Picking one of the crystals of the CsCl type that contain indium by its elastic constant C11

Using PBEsol in VASP 6.6.1, the elastic constant C11 of 12 crystals of the CsCl type that contain indium is calculated one at a time until one comes to 74.18 GPa, within 6.00 GPa.

We already have the volume per atom of each candidate from earlier calculations. I have listed them here:

```
candidate  volume per atom (Å³)
InPb                       27.9
InNi                       14.9
InPd                       17.1
ZnIn                       20.3
YIn                        25.4
InRu                       16.2
InAg                       20.1
LaIn                       29.5
InBr                       29.1
InGe                       21.8
InCo                       14.5
CaIn                       27.4
```

In earlier results for crystals of the CsCl type that contain indium, the ones with a larger volume per atom were mostly the ones whose elastic constant C11 was lower, and that guided the order of the search. I started with InCo, which gave 183.92 GPa. That is too high, so the next candidate has a larger volume per atom: YIn, with 25.4 Å³. It gave 72.52 GPa. With 72.52 GPa, YIn meets the target of 74.18 GPa. In all, this took two runs.